The search looks among 10 crystals of space group P1 for one with a band gap of 6.609 eV ± 0.100 eV. Candidates are calculated one by one with HSE06@PBE in GPAW 26.7.0. All calculations used structures relaxed beforehand with LDA. Known values of mean atomic mass for all candidates:

```
candidate	mean atomic mass (u)
Mg5Zn3Te2Se6	65.4
ZrHfW2O10	57.0
Mg3ZnTeSe3	62.9
Li4TeSeO6	27.5
TaGaO4	52.4
Li4Si3GeO10	19.1
Mg3Zn5Te2Se6	70.6
K2Li8TaNbO10	25.8
Hf4SO7	71.5
Li4SiGe3O10	24.1
```

For crystals of space group P1, earlier results indicate that the band gap is mostly smaller where the mean atomic mass is higher. The choice of candidates follows this trend.

The first candidate is Hf4SO7, with a band gap of 4.782 eV. Too low. Next is TaGaO4, whose mean atomic mass is lower at 52.4 u. Result: 5.888 eV. The result falls short of the target. Moving to a lower mean atomic mass, we take Li4TeSeO6 (27.5 u), which gives 4.413 eV. Against expectation, Li4TeSeO6 moves the result away from the target. The mean atomic mass is therefore not the only factor, and further candidates follow. Since the value is below the target, the next candidate has a lower mean atomic mass: Li4Si3GeO10 at 19.1 u, giving 6.634 eV. This is the crystal the search was looking for.